Finding the biaxial strain in the (100) plane at which HfO2 (Pnma) reached a chosen minimum direct gap

Using LDA in SIESTA 5.4.2, we searched for the biaxial strain in the (100) plane at which the minimum direct gap of HfO2 (Pnma) came to 2.971 eV, within 0.020 eV. All crystals had first been relaxed with r2SCAN, and these structures were then used for the calculations. We were able to run the calculations at -2.25, -1.5, -0.75 and 0 % and at no other settings.

A first run was made at 0 %. It gave 3.287 eV. With the first result too high at the outermost setting, only one direction was left to search. I then ran −1.5 %, and it gave 3.083 eV.

A linear estimate from the last two runs put the target at about −2.32 %. The closest setting available was −2.25 %, and the run there gave 2.985 eV. This result was close enough to the target of 2.971 eV, and the search was stopped after three runs.